**Search among sheets that contain indium for a target ionisation energy**

This report tracks a search among 8 sheets that contain indium for an ionisation energy of 4.952 eV within 0.020 eV, using PBE+D3(BJ) in the unnamed code, one candidate per run. Earlier calculations give the following band gap for the candidates:

| candidate | form | band gap (eV) |
|---|---|---|
| GaIn2Se3 | single layer | 1.7 |
| InS | 3 layers | 1.8 |
| In2Se3 | 2 layers | 0.9 |
| Ga3InSe4 | 2 layers | 1.3 |
| GaIn3Se3S | 2 layers | 1.1 |
| InSe | turned 180°, Se over a hollow | 1.0 |
| InTe | turned 180°, Te over a hollow | 0.9 |
| In2SeS | single layer | 1.7 |

The choice is guided by earlier results for sheets that contain indium: there, a larger band gap mostly means a higher ionisation energy.

We start with Ga3InSe4. Its ionisation energy comes out as 5.567 eV. Too high. We move to a smaller band gap and take InTe (0.9 eV), which gives 4.965 eV. That matches the target of 4.952 eV, so this crystal is the one sought. The search ends after two runs.